Calculations with LDA in CP2K are run on 9 crystals with the spinel structure that contain sulfur, one after the other, until one has a minimum direct gap of 0.67 eV within 0.06 eV. Earlier calculations provide the volume per atom for all candidates. They are listed here.

<table>
<tr><th>candidate</th><th>volume per atom (Å³)</th></tr>
<tr><td>In2CdS4</td><td>22.4</td></tr>
<tr><td>La2MgS4</td><td>27.2</td></tr>
<tr><td>La2CdS4</td><td>27.6</td></tr>
<tr><td>Y2CdS4</td><td>24.0</td></tr>
<tr><td>MgSc2S4</td><td>20.7</td></tr>
<tr><td>Sc2CdS4</td><td>21.2</td></tr>
<tr><td>Ga2CdS4</td><td>19.5</td></tr>
<tr><td>ZnAl2S4</td><td>17.3</td></tr>
<tr><td>Al2CdS4</td><td>18.9</td></tr>
</table>

Among crystals with the spinel structure that contain sulfur, earlier results link a larger volume per atom to a smaller minimum direct gap in most cases. We use this to choose.

The first candidate is La2MgS4. Its minimum direct gap comes out at 1.30 eV.

To bring the value down, a crystal with a larger volume per atom is chosen. This is La2CdS4 (27.6 Å³), which gives 0.73 eV.

This meets the target. La2CdS4 gives 0.73 eV. The search took two runs.